Here we're looking for the share of Hf replaced by Ti that gives ZrHf3S8 (P2/m) a lattice parameter a of 6.06 Å, within 0.01 Å. The calculations are done with PBE+D3(BJ) in VASP. The runs are limited to 0, 33.3, 66.7 and 100 %, with nothing in between.

First try: 33.3 %, which gives 6.15 Å. We're over the target. To see which way things go, we try 100 %, and that gives 5.95 Å. If you draw a straight line through the last two points, it reaches the target near 63 %. So we go to 66.7 %, the closest available, and get 6.06 Å. That's within the tolerance of the target, so we can stop here.

Here are all the runs from above, in the order we did them.

| share replaced (%) | a (Å) |
|---|---|
| 33.3 | 6.15 |
| 100 | 5.95 |
| 66.7 | 6.06 |